### The share of Cd replaced by Hg at which CdTe (zinc blende) reaches a desired volume per atom

We look for the share of Cd replaced by Hg that brings the volume per atom of CdTe (zinc blende) to 33.08 Å³, within 0.03 Å³, using LDA calculations in Quantum ESPRESSO. Each candidate setting must come from this list: 0, 25, 50, 75 and 100 %.

We start at 100 % and obtain 33.60 Å³.

No setting lies past the first one, and that first run gives a value that is too high. The search therefore turns to the remaining side and tries 50 %, which produces 33.29 Å³.

Drawing a straight line through the two latest points puts the target near 16 %. At 25 %, the nearest setting we can use, the value is 33.10 Å³.

This one is within the tolerance, and the search finishes.

Every run mentioned so far appears in the table below, listed in the order it took place.

```
share replaced (%)  volume per atom (Å³)
100                                33.60
50                                 33.29
25                                 33.10
```